Among 15 crystals of space group Cm, the aim is one with a density of 7.16 g/cm³, give or take 0.20 g/cm³. The density is calculated with PBE in VASP 6.6.1 for one candidate after another.

Already on hand for all candidates is the mean atomic mass, given below.

| candidate | mean atomic mass (u) |
|---|---|
| CdTe | 120.00 |
| Al15N15O | 20.35 |
| RuWO4 | 58.15 |
| Be4S | 13.62 |
| Zn2BeSe3 | 62.78 |
| PbS | 119.63 |
| SiP5 | 30.49 |
| ZrH5 | 16.04 |
| Si2B3 | 17.72 |
| In5Bi7Te5Se7 | 134.49 |
| Ga2TlBSb4 | 105.21 |
| Si7Ge | 33.65 |
| TaNb2O5 | 55.84 |
| Be4Se3 | 38.99 |
| Al4N3 | 21.42 |

For crystals of space group Cm, earlier calculations suggest that the density is mostly higher when the mean atomic mass is higher. The choice of candidates follows that trend.

A calculation for Al15N15O opens the search and yields 3.08 g/cm³. To bring the value up, a crystal with a higher mean atomic mass is chosen: Ga2TlBSb4, at 105.21 u. It gives 6.09 g/cm³. Since the value is below the target, CdTe follows, its mean atomic mass of 120.00 u being higher. It returns 5.48 g/cm³. That result for CdTe does not fit the rule of thumb, showing that more than mean atomic mass is at play. More candidates remain to be tried. To bring the value up, a crystal with a higher mean atomic mass is chosen: In5Bi7Te5Se7, at 134.49 u. It gives 6.98 g/cm³. This is the crystal the search was looking for, found after four runs.